Choosing among crystals that contain oxygen by their band gaps

Problem: find a crystal among 13 crystals that contain oxygen with a band gap of 3.57 eV, within 0.20 eV. Method: calculate the band gap with LDA in GPAW, candidate by candidate. The structures used here come from an earlier relaxation with PBE.

The following table gives the known mean atomic mass for each candidate.

| candidate | structure | mean atomic mass (u) |
|---|---|---|
| BaSrZr2O6 | P4/mmm | 50 |
| HfSiGeO6 | P2 | 42 |
| SrPb2TeO6 | Fm-3m | 73 |
| KAlO2 | Fd-3m | 25 |
| Hg2O | Pn-3m | 139 |
| Li8HfO6 | R-3 | 22 |
| YNbO4 | P2_1/c | 41 |
| MgZn3O4 | Pm-3m | 36 |
| Ti2GeO6 | C222 | 29 |
| GeSn3O8 | P2/m | 46 |
| HfTi2GeO8 | P2/m | 40 |
| TiNb3O8 | C2/m | 38 |
| Ti3Pb3S2O2 | C2 | 86 |

In crystals that contain oxygen, as earlier results show, the band gap is mostly smaller where the mean atomic mass is higher. This points to which candidate to take.

Our first choice is MgZn3O4, and its band gap is 0.97 eV.

Since the value is too low, we choose Li8HfO6, whose mean atomic mass is lower, at 22 u. Its result is 5.27 eV.

A straight line through the last two results puts the target at a mean atomic mass of about 28 u. Among the remaining candidates, Ti2GeO6 comes nearest, with 29 u, and gives 3.60 eV.

The search is therefore complete after three runs, and this crystal is the answer.